### Finding the share of Ti replaced by Al that gives TiB2 (P6/mmm) a chosen Young's modulus

For TiB2 (P6/mmm), what share of Ti replaced by Al gives a Young's modulus of 499.2 GPa within 10.0 GPa? Calculations with PBEsol, done in VASP, will tell us. Keep in mind that the search is limited to the settings 0, 33.3, 66.7 and 100 %, because runs can only be carried out at these.

Our first calculation is at 66.7 %. The result is 359.0 GPa.

The value is below the target. With only one point we cannot yet say in which direction to move, so we try 33.3 % next and get 505.6 GPa.

This result meets the target within the tolerance, so we stopped the search at this point.